Finding the biaxial strain in the (001) plane that gives GaAs (zinc blende) a chosen density

The density of GaAs (zinc blende) is to be brought to 4.97 g/cm³, within 0.01 g/cm³, by a suitable choice of biaxial strain in the (001) plane. The calculations use PBE in Quantum ESPRESSO. Runs are possible at -1.5, -0.75, 0, +0.75 and +1.5 %, and not at any setting in between.

At 0 %, the first run yields 5.06 g/cm³. Here the value is too high, and stretching a crystal usually lowers its density. This points to +0.75 % as the next setting, which yields 5.02 g/cm³.

Drawing a straight line through the two latest points puts the target at roughly +1.69 %. At +1.5 %, the nearest available setting, the result is 4.97 g/cm³. This is close enough to the target to fall within the tolerance, and the search finishes with three runs.